The effective hole mass is calculated with vdW-DF-C09 in SIESTA 5.4.2 for one candidate at a time, until one of 8 crystals of space group Pm gives 0.279 mₑ within 0.040 mₑ. Structures relaxed beforehand with PBEsol were used. The table below lists the minimum direct gap of every candidate, as obtained in earlier calculations.

```
candidate,minimum direct gap (eV)
TaNbV2O10,1.43
Al8SbAs7,1.35
ZrSi5N8,2.68
Ga3AlN4,2.47
Ga5In3N8,0.81
Si5GeN8,4.16
HfSi5N8,2.98
Ga5In3P8,1.12
```

For crystals of space group Pm, earlier calculations indicate that the effective hole mass is mostly larger where the minimum direct gap is larger. Candidates are selected with this in mind. For ZrSi5N8, the first candidate, the effective hole mass comes out as 1.151 mₑ. The result is too high. Ga5In3P8, whose minimum direct gap is smaller at 1.12 eV, follows and gives 0.215 mₑ. A linear estimate from the last two results places the target near a minimum direct gap of 1.23 eV. The closest remaining candidate, Al8SbAs7 at 1.35 eV, yields 0.305 mₑ. The crystal sought is thus identified after three runs.